### Setting the density of SnPb2S3 (I4/mmm) by varying the strain along [001] under uniaxial stress

At what strain along [001] under uniaxial stress does the density of SnPb2S3 (I4/mmm) reach 6.87 g/cm³, to within 0.01 g/cm³? We answer this with PET-OMAD-S calculations in UPET. Since calculations could be done at -1.5, -0.75, 0, +0.75 and +1.5 % only, the question must be answered among these values.

A first calculation at 0 % yields 6.96 g/cm³. The value so far is too high. Since stretching a crystal usually lowers its density, the next setting to try is +1.5 %, which gives 6.87 g/cm³. This lies within the tolerance, so 6.87 g/cm³ counts as reached after two runs in total.